Aim: among 10 crystals that contain tin, find one with a mean nearest-neighbour distance of 2.048 Å, within 0.020 Å. Candidates are calculated one by one with MACE-MPA-0 in MACE. Candidates with their known mean atomic mass:

```
candidate   structure  mean atomic mass (u)
Y4Ti3SnO14       R-3m                    38
Ba6SiSnO10      I-42m                    63
Si2Sn          I4/mmm                    58
NiCuAgSn          R3m                    87
Sn3SeS2        I4/mmm                    83
RuSnPb2O6        I4/m                    73
ZnCd2SnO4        Pmm2                    59
Sr2HfSnO6      P4/mcc                    57
TiGe2SnO6      P4/mmm                    41
Ni3Sn2Sb2          Cm                    94
```

The choice of candidate relies on earlier results for crystals that contain tin, in which a higher mean atomic mass mostly came with a larger mean nearest-neighbour distance. For Ba6SiSnO10, calculated first, the result is 2.205 Å. Since the value is above the target, Sr2HfSnO6 follows, with its lower mean atomic mass of 57 u. It gives 2.191 Å. The result is too high. The next candidate is TiGe2SnO6, with a lower mean atomic mass of 41 u. It gives 2.106 Å. A lower mean atomic mass should lower the result. Candidate Y4Ti3SnO14 (38 u) gives 2.047 Å. That matches the target within tolerance. The search ends with this crystal.